We look for the biaxial strain in the (0001) plane that gives LiAlO2 (R-3m) a volume per atom of 8.056 Å³, within 0.010 Å³, using rigid-ion Morse calculations in LAMMPS 22 Jul 2025. For this exercise, the available settings are limited to -1, -0.5, 0, +0.5 and +1 %.

Starting at 0 %, the result is 7.944 Å³. So far the result is too low, and it is known that stretching a crystal usually gives it more volume. The search therefore continues with +1 % and obtains 8.056 Å³. The target of 8.056 Å³ is now met within the tolerance, and the search is complete.